# Selecting from crystals that contain bismuth by band gap

Task: find which of 10 crystals that contain bismuth had a band gap of 0.264 eV, within 0.060 eV. The band gap was calculated with optB88-vdW in SIESTA, one candidate at a time. The mean atomic mass of each candidate was already known:

```
candidate           mean atomic mass (u)
Na2LiBi3S6 (C2/m)                   72.7
Bi4SeS (P-3m1)                     157.8
Ge2BiSb3Te8 (C222)                 124.3
Al3BiSb2 (I-4m2)                    88.9
KZr2BiO6 (P4/mmm)                   52.7
CaCdBiF (P4/nmm)                    95.1
NaLi2Bi3S6 (C2/m)                   71.3
Ni2Bi2Se3S3 (R3)                    86.8
BiF5 (P6_3/mmc)                     50.7
LiMgBi (P4/nmm)                     80.1
```

Guide for the choice: in earlier results for crystals that contain bismuth, those with a higher mean atomic mass mostly had a smaller band gap.

First candidate: BiF5. Its band gap came out as 1.392 eV. The last result was above the target. Next was CaCdBiF, chosen for its higher mean atomic mass of 95.1 u, and it gave 0.287 eV. That matched the target of 0.264 eV within the tolerance, and the search among crystals stopped here.